This page tracks a search for the biaxial strain in the (001) plane that brings the mean nearest-neighbour distance of Ba2Sb2O5 (P2_1/c) to 2.115 Å within 0.002 Å, with each run done in VASP 6.6.1 at the r2SCAN level. Only the settings -1, 0, +1 and +2 % are available for runs, so the search is limited to these.

A first run at 0 % comes out at 2.127 Å. Our current value is too high. Physics points the way here: stretching a crystal usually moves its atoms apart. Following that, we moved to -1 % and obtained 2.116 Å. This meets the tolerance, and the search is finished.